**Searching crystals of space group Fm-3m for a given Debye temperature**

This entry searches 10 crystals of space group Fm-3m for one with a Debye temperature of 279.08 K, within 20.00 K. Each candidate is calculated in turn with r2SCAN in VASP 6.6.1. For each candidate, the mean nearest-neighbour distance is known from earlier calculations:

```
candidate	mean nearest-neighbour distance (Å)
HfTiBr6	2.6006
V3Mo	2.6197
Rb2TaNbO6	2.1870
Fe3Ni	2.4681
Ba2MnMoO6	2.1467
BaCaSn2O6	2.2094
Sr2FeRuO6	2.1196
Ca6SiGeN2	2.5977
Ba6GeSnO2	2.9355
Sr2NbAlO6	2.0873
```

The choice here is guided by earlier results for crystals of space group Fm-3m, where a larger mean nearest-neighbour distance has mostly come with a lower Debye temperature.

The first candidate is Ba2MnMoO6, and its Debye temperature comes out as 454.68 K. Too high. Moving to a larger mean nearest-neighbour distance, the next choice is Fe3Ni (2.4681 Å), which yields 489.44 K. The result for Fe3Ni moved away from the target, against the rule of thumb, so the mean nearest-neighbour distance is not all that counts. The search goes on. To bring the value down, a crystal with a larger mean nearest-neighbour distance is needed. Ba6GeSnO2, with a mean nearest-neighbour distance of 2.9355 Å, gives 235.32 K. Too low. Moving to a smaller mean nearest-neighbour distance, the next choice is V3Mo (2.6197 Å), which yields 289.73 K. The result falls within the tolerance, so this crystal is the answer and no more candidates need checking.